# Finding the thickness of a film with (010) faces that gives Ga2InN3 (Imm2) the wanted minimum direct gap

We want to find the thickness of a film with (010) faces at which Ga2InN3 (Imm2) has a minimum direct gap of 2.089 eV, give or take 0.020 eV. To find it, we run HSE06@PBE in GPAW. One thing to keep in mind: the structures were relaxed beforehand with a different method, PBE. We can only run the calculation at a fixed set of settings, namely 5, 10, 15 and 20 Å.

So first we try 10 Å. That gives 1.802 eV. The result is too low. To find out which direction helps, we make a second run at 20 Å, which comes out at 1.635 eV. That step went the wrong way, so we go to the other side, to 5 Å. It gives 2.092 eV. This is close enough to the target of 2.089 eV, and we can stop.

The runs from the steps above are collected in the table below, in order.

| thickness (Å) | minimum direct gap (eV) |
|---|---|
| 10 | 1.802 |
| 20 | 1.635 |
| 5 | 2.092 |